## Screening crystals with the fcc structure for a target bulk modulus

Here is how I searched 16 crystals with the fcc structure for a bulk modulus of 249.73 GPa, within 10.00 GPa. The runs used SevenNet-l3i5 in SevenNet, one candidate at a time.

Earlier calculations give the volume per atom for each candidate:

```
candidate,volume per atom (Å³)
Ru,13.98
Pt,15.73
Fe,10.66
Ca,42.28
Au,18.13
Co,10.94
Ir,14.56
Al,16.47
Sr,54.79
Re,15.12
Mg,23.00
Th,32.12
Ni,10.83
Rh,14.24
Pd,15.46
Ag,18.07
```

I chose by volume per atom. In earlier results for crystals with the fcc structure, crystals with a larger volume per atom mostly have a lower bulk modulus.

1. First up was Ru. The result was 318.47 GPa.
2. The value was too high, so the next candidate needed a larger volume per atom. Mg has 23.00 Å³. Its result was 35.70 GPa.
3. The last two results, on a straight line, call for a volume per atom near 16.17 Å³. Among the remaining crystals, Al is closest with 16.47 Å³. Its result was 75.91 GPa.
4. That is too low, so I picked a crystal with a smaller volume per atom: Rh, at 14.24 Å³. It gave 268.70 GPa.
5. The result was above the target. So I went to a larger volume per atom and chose Pt (15.73 Å³). That gave 247.76 GPa.

That matches 249.73 GPa within the tolerance. This is the one. It took five runs.